**Al4BSb5 (Imm2): choosing the share of Sb replaced by As to reach a given lattice parameter a**

The question here is at which share of Sb replaced by As the lattice parameter a of Al4BSb5 (Imm2) reaches 3.942 Å, within 0.020 Å. I answered it with PBEsol calculations in VASP 6.6.1. I could run the calculations only at the following settings: 0, 40, 60, 80 and 100 %.

A first run at 100 % resulted in 3.866 Å. Since the first result, taken at the outermost setting, was too low, only one direction was left to explore. The next run used 60 % and returned 3.996 Å. A linear estimate from the last two results puts the target near 77 %. I used the closest available setting, 80 %, which gave 3.940 Å. This falls within the tolerance, and the search was complete.

The table below collects each of these runs in chronological order.

| share replaced (%) | a (Å) |
|---|---|
| 100 | 3.866 |
| 60 | 3.996 |
| 80 | 3.940 |